### Finding the thickness of a film with (11-20) faces at which TiP (P6_3/mmc) reaches a given density of states near the Fermi level

The task is to determine at which thickness of a film with (11-20) faces the density of states near the Fermi level of TiP (P6_3/mmc) comes to 0.581 states/eV per atom within 0.005 states/eV per atom. Each run is an LDA calculation in CP2K. We start from structures that had already been relaxed with PBEsol. We are restricted to the settings 3.5, 5.2, 6.9 and 8.6 Å, and no other runs can be performed.

A first calculation at 5.2 Å yields 0.616 states/eV per atom. The value is above the target. Since one run alone does not show the direction, we try 6.9 Å next and obtain 0.683 states/eV per atom. We went the wrong way, so we now calculate at 3.5 Å, on the opposite side, and get 0.584 states/eV per atom. This is within the tolerance of the target, so the search ends here.

The table below lists all the runs described above, in the order in which they were made.

```
thickness (Å),DOS within 0.2 eV of the Fermi level (states/eV per atom)
5.2,0.616
6.9,0.683
3.5,0.584
```